The share of Sb replaced by As at which GaInSb2 (R3m) reaches a target lattice parameter a

For GaInSb2 (R3m), we search for the share of Sb replaced by As that brings the lattice parameter a to 7.1500 Å. A result within 0.0300 Å counts as a match. The method is LDA, and the program is CP2K. The runs are limited to 0, 16.7, 66.7, 83.3 and 100 %.

We start at 0 %. The result is 7.6662 Å. The search started at one end of the range, and the result was too high. That leaves only the settings on one side. I chose 66.7 % for the next run. The result was 7.3136 Å. A straight line through the last two runs reaches the target at about 98 %. The nearest setting we can use is 100 %. It gives 7.1449 Å. This result is within the tolerance. The search took three runs in total.